Searching nitrogen interstitials in crystals that contain germanium for a target defect formation energy

Calculations with PBEsol in the unnamed plane-wave code are run on one candidate at a time to find which of 13 nitrogen interstitials in crystals that contain germanium has a defect formation energy of 2.588 eV, within 0.200 eV.

The table below shows the maximum shift of a host atom of every candidate, as known from earlier calculations.

| candidate | crystal structure | defect | max. shift of a host atom (Å) |
|---|---|---|---|
| SiGe5N8 | I-4 | N interstitial, cell of 29 atoms | 0.571 |
| Cu3Ge | P6_3/mmc | N interstitial, cell of 25 atoms | 0.400 |
| Ge3N4 | P6_3/m | N interstitial, cell of 43 atoms | 0.477 |
| Si2Ge3SnN8 | Pm | N interstitial, cell of 29 atoms | 0.504 |
| Pt2SiGe | P2_1/m | N interstitial, cell of 33 atoms | 0.471 |
| PtIrSiGe | Pmc2_1 | N interstitial, cell of 33 atoms | 0.408 |
| PdGe | Pnma | N interstitial, cell of 33 atoms | 0.503 |
| Ta2W2Si7Ge | Cm | N interstitial, cell of 37 atoms | 0.147 |
| Co2SiGe | P2_1 | N interstitial, cell of 33 atoms | 0.314 |
| MgGeSbN | P3m1 | N interstitial, cell of 37 atoms | 0.571 |
| Sc3GeN2 | P6_3/mmc | N interstitial, cell of 37 atoms | 0.197 |
| Hf3Ge2 | P4/mbm | N interstitial, cell of 31 atoms | 0.230 |
| Si5GeN8 | R-3m | N interstitial, cell of 29 atoms | 0.504 |

Among nitrogen interstitials in crystals that contain germanium, earlier results indicate that a larger maximum shift of a host atom mostly goes with a higher defect formation energy, so the search was steered by the maximum shift of a host atom of each candidate.

1. A first calculation, for the N interstitial in SiGe5N8, returns 3.773 eV.
2. Since the value lies above the target, the search moves to a smaller maximum shift of a host atom and takes the N interstitial in Ge3N4 (0.477 Å), which yields 4.449 eV.
3. The result for the N interstitial in Ge3N4 moved away from the target, against the rule of thumb, which shows that the maximum shift of a host atom is not all that matters. The search continues from here. To bring the value down, the search turns to the N interstitial in Co2SiGe, which has a smaller maximum shift of a host atom of 0.314 Å. Its result is 2.286 eV.
4. To bring the value up, the search turns to the N interstitial in Cu3Ge, which has a larger maximum shift of a host atom of 0.400 Å. Its result is 2.370 eV.
5. That result is too low, so the next candidate is a crystal with a larger maximum shift of a host atom: the N interstitial in PtIrSiGe, whose maximum shift of a host atom is 0.408 Å. It gives 2.537 eV.

With this the search ended, since this crystal meets the target of 2.588 eV, after five runs in total.